The strain along [001] under uniaxial stress that brings the minimum direct gap of Ru2Si3 (P-4c2) to 0.31 eV ± 0.01 eV is sought, using PBEsol in VASP. Only the following settings are available for runs: -4.5, -3, -1.5 and 0 %.

At 0 %, the result is 0.37 eV. The first run already used a setting at the end of the range, and its value came out too high. That leaves only the settings on one side of it, so the next run uses -3 %. It gives 0.24 eV. The last two runs, joined by a straight line, meet the target at roughly -1.4 %. The next run is at -1.5 %: 0.31 eV. This is close enough to 0.31 eV. The search is complete.

The table below lists all runs described above, in the order in which they were made.

| strain (%) | minimum direct gap (eV) |
|---|---|
| 0 | 0.37 |
| -3 | 0.24 |
| -1.5 | 0.31 |